The question in this part is which of 10 zirconium-doped crystals that contain oxygen has a substitution energy of -0.6 eV, within 0.1 eV, where the substitution energy is calculated for one candidate at a time with PBE in Quantum ESPRESSO 7.5.

The following table summarises the distance to the site's neighbours of each candidate as known from earlier calculations.

```
candidate	crystal structure	defect	mean distance to neighbours (Å)
YTaO4	P2/c	Zr-doped, cell of 24 atoms	2.294
NbBiO4	P2/c	Zr-doped, cell of 24 atoms	2.123
PbTiO3	P4mm	Zr-doped, cell of 30 atoms	1.925
Al3InO6	R3	Zr-doped, cell of 40 atoms	2.112
Al2O3	C2/m	Zr-doped, cell of 30 atoms	2.052
LaNbO4	I4_1/a	Zr-doped, cell of 24 atoms	2.272
Ba2SrTi3O9	P4mm	Zr-doped, cell of 30 atoms	2.092
LaY2ScO6	R3	Zr-doped, cell of 30 atoms	2.178
Hf2SiGeO8	I-4	Zr-doped, cell of 24 atoms	2.228
LaYAl2O6	R32	Zr-doped, cell of 40 atoms	2.196
```

For zirconium-doped crystals that contain oxygen, earlier results indicate that a larger distance to the site's neighbours usually goes together with a higher substitution energy. This helped in deciding which candidate to try.

I started with Zr-doped Hf2SiGeO8, and its substitution energy comes out as 0.3 eV.

Because the last result is too high, Zr-doped LaY2ScO6 was taken next, as its distance to the site's neighbours of 2.178 Å is smaller, and the calculation gives 1.6 eV.

Contrary to the rule of thumb, the result for Zr-doped LaY2ScO6 went away from the target, showing that the distance to the site's neighbours is not all that counts, and so the search carries on. Since the result is too high, I chose a crystal with a smaller distance to the site's neighbours next, namely Zr-doped Al2O3 (2.052 Å), and it gives 2.4 eV.

The value for Zr-doped Al2O3 moved away from the target instead of toward it, so the distance to the site's neighbours is not the whole story, and further candidates were tried. Because the last result is too high, Zr-doped PbTiO3 was taken next, as its distance to the site's neighbours of 1.925 Å is smaller, and the calculation gives -0.6 eV.

This value is sufficiently close to the target, so this crystal is the one the search was aiming for.